How to screen crystals of four elements for a target band gap

Here we look for a crystal with a band gap of 2.15 eV, within 0.10 eV, among 9 crystals of four elements. One candidate at a time is calculated with PBE using Quantum ESPRESSO 7.5. For the geometry, the structures were taken as relaxed earlier with PBEsol. We already know the mean atomic mass of all candidates. It is listed below.

| candidate | structure | mean atomic mass (u) |
|---|---|---|
| Mg3Zn5Se4S4 | Pm | 52.7 |
| Si2GeSnO8 | Cmm2 | 31.3 |
| AlIn2SbP2 | Imm2 | 73.4 |
| ZrTiSi2O8 | P1 | 26.9 |
| MnCrNi2As2 | Pm | 62.4 |
| Mg2ZrHfO6 | I4/m | 41.4 |
| ZrHfTi2O8 | C222 | 41.1 |
| ScTaSbP | P-6m2 | 94.7 |
| Mg3Zn2CdO6 | P3m1 | 34.3 |

Here a trend helps: among crystals of four elements, a higher mean atomic mass mostly goes with a smaller band gap, according to earlier results. This guides which candidate to try next.

The first candidate is AlIn2SbP2, and its band gap comes out as 0.34 eV. This is too low, so a crystal with a lower mean atomic mass is taken next: ZrHfTi2O8, with 41.1 u. It gives 2.30 eV. A straight line through the last two results puts the target at a mean atomic mass of about 43.6 u. Among the crystals left, Mg2ZrHfO6 comes nearest (41.4 u), and it gives 2.12 eV. Here we have found the crystal we wanted, after three runs.